### Finding the share of B replaced by Ge that gives B4AsN3 (Pmm2) a chosen distance to the site's neighbours

We want to find the share of B replaced by Ge at which B4AsN3 (Pmm2) has a distance to the site's neighbours of 2.010 Å, within 0.030 Å. To find it, we use calculations with r2SCAN, carried out in VASP 6.6.1. Calculations are available only at the following settings: 0, 6.25, 12.5 and 25 %.

At 6.25 %, the first calculation gives 1.876 Å. Too low, then. One result alone does not show the direction, so the next run is at 0 %. The result is 1.658 Å.

If we draw a straight line through the last two results, it meets the target near 10.1 %. We run at 12.5 %, the closest setting available, and obtain 1.995 Å. The search therefore ends after three runs, since the result is within the tolerance.